To find the strain along [110] under uniaxial stress that gives NaLaHfSnO6 (I-4) a density of 7.054 g/cm³ (within 0.006 g/cm³), I ran VASP with r2SCAN at several settings. We can only run it at -1.6, -0.8, 0, +0.8 and +1.6 %.

The first run, at -0.8 %, gave 7.106 g/cm³. We are too high at this point. It is known that stretching a crystal usually lowers its density. That points to +0.8 %, which gives 7.042 g/cm³. The target sits between what -0.8 % and +0.8 % gave. A run at 0 %, between them, gave 7.074 g/cm³. I could not reach 7.054 g/cm³. The neighbouring settings 0 % and +0.8 % bracket it, but both results are outside the tolerance. +0.8 % is closest, with 7.042 g/cm³. A straight line between them crosses the target near +0.50 %.